The goal is a volume per atom of 13.00 Å³, with a tolerance of 0.20 Å³. We go through 9 crystals of space group Im-3m one at a time and calculate the volume per atom with PBE in VASP 6.6.1. The table below lists the known mean atomic mass for every candidate.

| candidate | mean atomic mass (u) |
|---|---|
| Al4RhIr3 | 98.4 |
| Mn4Ir7Ge6 | 117.7 |
| Fe5Mo3 | 70.9 |
| Dy4Ga12Ni | 90.9 |
| Al4NiCu3 | 44.7 |
| Lu3Ni6Si2 | 84.8 |
| Ag5W3 | 136.4 |
| La4Co12Ge | 78.6 |
| Sc4Al6Ni6Ru | 46.8 |

For crystals of space group Im-3m, earlier results indicate that the mean atomic mass and the volume per atom mostly rise together. The search therefore picks candidates by their mean atomic mass.

We start with Dy4Ga12Ni, which gives 18.63 Å³.

To bring the result down toward the target, we choose a lower mean atomic mass: Al4NiCu3 with 44.7 u, giving 12.96 Å³.

With this result, the crystal matches the target, and the search finishes.